### Adjustment of the volume per atom of MgZn3Se2S2 (P3m1) by pressure

At which pressure does the volume per atom of MgZn3Se2S2 (P3m1) come to 21.947 Å³, to within 0.100 Å³? Calculations with PET-OMat-S in UPET are used to answer this. Calculations are available only at the following settings: 0, 2, 4 and 8 GPa.

The search begins at 0 GPa, where the result is 22.649 Å³. So far the result is too high. It is known that pressure lowers the volume per atom. The search therefore moves to 2 GPa, which yields 21.938 Å³. With this result inside the tolerance, the search is complete after two runs. An interpolation between the calculated points places the exact value of 21.947 Å³ at roughly 1.97 GPa.